This search uses MACE-MPA-0 in MACE to calculate the elastic constant C13 of 10 crystals that contain aluminium, one at a time, until one comes to 122 GPa within 4 GPa. Each candidate's volume per atom is available from earlier work, summarised here:

| candidate | volume per atom (Å³) |
|---|---|
| AlGa2N3 (P3m1) | 11.3 |
| AlAgTe2 (R3m) | 32.0 |
| LaScAl2O6 (P-3m1) | 12.0 |
| Al2GaInS6 (P-6m2) | 21.0 |
| ScAl2GaS6 (R3) | 18.7 |
| AlGaO3 (R32) | 9.3 |
| AlIn6BN8 (P-42m) | 13.5 |
| ScAlIn2N4 (I-4) | 14.2 |
| Al4SbAsN2 (P3m1) | 16.8 |
| AlInCd2O5 (P6_3/mmc) | 13.6 |

In earlier results for crystals that contain aluminium, a lower elastic constant C13 mostly came with a larger volume per atom, so the volume per atom serves as a guide.

First up is AlGa2N3, which gives 60 GPa.

Since the value falls short, we turn to AlGaO3, with a smaller volume per atom of 9.3 Å³. The result is 123 GPa.

This crystal meets the target, so the search is done.